For In4TeSe2S (R3m), we search for the biaxial strain in the (0001) plane that gives a volume per atom of 29.7 Å³ within 0.1 Å³. The calculations use MACE-MPA-0+D3(BJ) in MACE 0.3.16. Only the settings -2.25, -1.5, -0.75 and 0 % are open to calculation.

We start at 0 % and obtain 30.4 Å³.

The current result is too high. It is known that stretching a crystal usually gives it more volume. The search accordingly steps to -1.5 %, where the value becomes 29.8 Å³.

This lies within the tolerance of the target, so the search ends.